For VCu3Se4 (P-43m), the share of Se replaced by S giving a volume per atom of 18.173 Å³ within 0.100 Å³ is located by calculations with LDA in GPAW 26.7.0. Calculations are available only at the following settings: 0, 25, 50, 75 and 100 %.

The first run, at 0 %, gives 20.119 Å³. The first run used the extreme setting at one end of the available range, and its value was already too high. Only settings on one side of it could therefore bring the value down, and the next run used 50 %, which gave 19.087 Å³. A linear estimate based on the last two runs points to about 94 %, and the nearest available setting, 100 %, yields 18.118 Å³. This lies within the tolerance of the target value, and the search ends here.